Screening films that contain selenium by surface energy

Using PBEsol in Quantum ESPRESSO, candidates among 9 films that contain selenium are calculated one by one until one has a surface energy within 0.01 J/m² of 0.42 J/m². For each candidate, earlier calculations provide the mean nearest-neighbour distance:

| candidate | crystal structure | film | mean nearest-neighbour distance (Å) |
|---|---|---|---|
| ZnCdSe2(11-20) | P3m1 | 6.2 Å | 2.45 |
| Zn2TeSe(11-20) | P3m1 | 8.3 Å | 2.45 |
| Cd2TeSe(11-20) | R3m | 6.7 Å | 2.64 |
| MgSe(11-20) | wurtzite | 10.5 Å | 2.53 |
| SnPb4Se5(11-20) | R-3m | 4.3 Å | 2.79 |
| HgCdSe2(11-20) | P3m1 | 4.3 Å | 2.55 |
| Rb2Se(111) | antifluorite | 4.6 Å | 3.44 |
| PtTeSe(11-20) | P3m1 | 7.8 Å | 2.51 |
| NbVSe4(100) | Cmmm | 17.3 Å | 2.44 |

For films that contain selenium, earlier results suggest that a larger mean nearest-neighbour distance mostly comes with a lower surface energy. The candidates are picked with this in mind.

The search begins with HgCdSe2(11-20), which gives 0.20 J/m². That is too low, so a crystal with a smaller mean nearest-neighbour distance comes next: NbVSe4(100), with a mean nearest-neighbour distance of 2.44 Å. It gives 0.42 J/m². Match found. The search is complete after two runs.